Setting the lattice thermal conductivity at 300 K of Na2Te (antifluorite) by varying the pressure

Which pressure gives Na2Te (antifluorite) a lattice thermal conductivity at 300 K of 4.5 W/(m K), allowing 0.2 W/(m K)? The answer comes from calculations with PET-OMAD-S, run in UPET 0.3.1. Runs can only be done at 1.5, 3, 4.5 and 6 GPa. Nothing in between is available.

At 3 GPa, the first calculation yields 5.9 W/(m K). The value is above the target. To find the direction, a second run is made at 6 GPa, giving 7.4 W/(m K). Joining the last two results by a straight line gives about 0.2 GPa for the target. At 1.5 GPa, the nearest setting, the result is 4.4 W/(m K). The target of 4.5 W/(m K) is met within the tolerance, and the search finishes after three runs.